## Which of the crystals of three elements comes closest to a target mean nearest-neighbour distance?

Calculations with PBEsol in VASP 6.6.1, one candidate at a time, are used to find which of 11 crystals of three elements has a mean nearest-neighbour distance of 2.351 Å, within 0.040 Å. We already know the mean atomic mass of all candidates:

| candidate | structure | mean atomic mass (u) |
|---|---|---|
| Sm2TeO2 | I4/mmm | 92.06 |
| In4Ag3Au | P3m1 | 122.48 |
| LaMnSi | P4/nmm | 73.98 |
| MnNiSi | Pnma | 47.24 |
| MnFePb4 | I422 | 156.60 |
| Hf5InN6 | C2/m | 90.94 |
| Ni3Pd3Sn2 | Pmm2 | 91.59 |
| MgTiO3 | R-3 | 24.03 |
| InFe3C | Pm-3m | 58.87 |
| YNiSb | half-Heusler | 89.79 |
| ZnIn2O4 | I4/mmm | 51.29 |

Earlier calculations on crystals of three elements show that the mean nearest-neighbour distance mostly increases with the mean atomic mass. This rule, which we apply only to crystals of three elements, guides the choice.

The first candidate is Ni3Pd3Sn2, and its mean nearest-neighbour distance comes out as 2.627 Å.

The result is above the target. The next candidate should have a lower mean atomic mass, so we take ZnIn2O4 (51.29 u) and obtain 1.968 Å.

The linear estimate from the last two results is a mean atomic mass of about 74.71 u. We take LaMnSi, whose mean atomic mass of 73.98 u is nearest, and obtain 2.599 Å.

From a straight line through the last two results we estimate a mean atomic mass of 65.06 u. The nearest candidate left is InFe3C, with 58.87 u, giving 2.065 Å.

After four runs, the search ends without finding the crystal. The rule we followed and the values already computed point to a mean atomic mass somewhere between 58.87 u and 73.98 u. None of the remaining candidates lies in that window. Of all the results, that of LaMnSi came closest, at 2.599 Å.